### Dependence of the transverse strain of LiScAs2O7 (C2) on strain along [100] under uniaxial stress

To locate the strain along [100] under uniaxial stress that brings the transverse strain of LiScAs2O7 (C2) to 0.7 % (tolerance 0.1 %), we carried out a series of PET-OMAD-S calculations with UPET. Calculations are available only at the following settings: -2.4, -1.2, +1.2 and +2.4 %.

We began at +1.2 %, which yields −0.3 %. Because a crystal that is stretched in one direction usually shrinks across it, a value that is too low indicates on which side the target lies. The next run was therefore made at −1.2 % and yielded 0.3 %.

The straight line through the last two points meets the target at roughly −2.8 %. We therefore ran −2.4 %, the nearest available setting, and obtained 0.6 %. The result is within the tolerance, so no further runs were required.

All of the calculations discussed in this section are listed below in the order of execution.

<table>
<tr><th>strain (%)</th><th>transverse strain (%)</th></tr>
<tr><td>1.2</td><td>−0.3</td></tr>
<tr><td>−1.2</td><td>0.3</td></tr>
<tr><td>−2.4</td><td>0.6</td></tr>
</table>